The aim is to find the thickness of a film with (11-20) faces at which the density of states near the Fermi level of CaSi2 (CdI2 type) reaches 0.362 states/eV per atom, within 0.020 states/eV per atom. This is determined by a series of PBE calculations in CP2K 2026.2. Within this study, a crystal can be evaluated at 5.8, 7.7, 9.7 and 11.6 Å only.

Starting at 5.8 Å, one obtains 0.494 states/eV per atom. The initial calculation was made at an extreme setting and produced a value above the target. This leaves only settings on one side, and the search proceeds to 9.7 Å, for which the result is 0.257 states/eV per atom. With the target bracketed by the runs at 5.8 Å and 9.7 Å, the calculation is repeated at 7.7 Å, which lies in between, and gives 0.358 states/eV per atom. This agrees with the target of 0.362 states/eV per atom within the tolerance, and the search ends after three runs.